At which strain along [100] under uniaxial stress does the density of Ti2TaNbW4 (P2/m) come to 14.204 g/cm³, within 0.004 g/cm³? We answer this with PBEsol runs in the unnamed plane-wave code. We can run the calculations only at -0.75, 0, +0.75 and +1.5 %.

The run at 0 % gives 14.264 g/cm³.
We know that stretching a crystal usually lowers its density. With the value too high, the next setting is +0.75 %, and it returns 14.234 g/cm³.
Drawing a straight line through the last two points puts the target near +1.50 %. At +1.5 %, the nearest option, we obtain 14.205 g/cm³.
This is within the tolerance, so the search stops here.